Which thickness of a film with (110) faces gives LuSe (rock salt) a work function of 3.311 eV, within 0.010 eV? We answer this with PBEsol calculations in VASP. Here the calculation accepts only a few settings, namely 3.9, 5.9, 7.8 and 9.8 Å.

A first calculation at 3.9 Å gives 3.201 eV.

Our first choice is the setting at one end of the range, and the result is too low. Only one side is left to search. We continue with 7.8 Å, which gives 3.316 eV.

This is within the tolerance, so the search stops here.